## Tuning the mean nearest-neighbour distance of ZnSnO2 (P4mm) by pressure

Target: a mean nearest-neighbour distance of 2.1094 Å for ZnSnO2 (P4mm), within 0.0008 Å. Variable: pressure. Method: SevenNet-l3i5+D3(BJ) in SevenNet. The calculations can be done at 0, 1, 2 and 4 GPa and at no other setting.

At 0 GPa, the first run gives 2.1143 Å. Because pressure usually brings the atoms closer together and the current value is too high, the next setting to try is 1 GPa. This yields 2.1096 Å. At 1 GPa the value is 2.1096 Å. The target is met after two runs.